## Searching crystals that contain molybdenum for a target density of states near the Fermi level

To find which of 15 crystals that contain molybdenum reaches a density of states near the Fermi level of 0.34 states/eV per atom within 0.02 states/eV per atom, the candidates are calculated in turn with HSEsol in the unnamed plane-wave code.

Previous calculations have determined the mean nearest-neighbour distance of each candidate. These values are collected in the table below.

```
candidate  structure  mean nearest-neighbour distance (Å)
TiNb2MoN4       P3m1                               2.1561
VMoN            Imma                               2.0021
IrMo            Pmma                               2.6838
NiMo            Pmma                               2.5444
TiMoN           Imma                               2.0160
MoB         I4_1/amd                               2.0733
MoAs            Pnma                               2.5146
RuMo            Pmma                               2.6356
RuMo2         I4/mmm                               2.6354
CoMo            Pmma                               2.5298
Al3Mo4        P6/mmm                               2.5241
TiV2MoN4        P3m1                               2.0566
WMoN            Imma                               2.0941
MoSi2           Cmcm                               2.5539
TiRu2MoN4       P3m1                               2.0169
```

The choice of candidates is guided by earlier results for crystals that contain molybdenum: there, a larger mean nearest-neighbour distance mostly comes with a higher density of states near the Fermi level.

Starting with WMoN, the calculated density of states near the Fermi level is 0.38 states/eV per atom.

The result is above the target. The search therefore moves to a crystal with a smaller mean nearest-neighbour distance, TiV2MoN4 (2.0566 Å), which gives 0.35 states/eV per atom.

With this result inside the tolerance, the crystal is identified, and the workflow stops after two runs.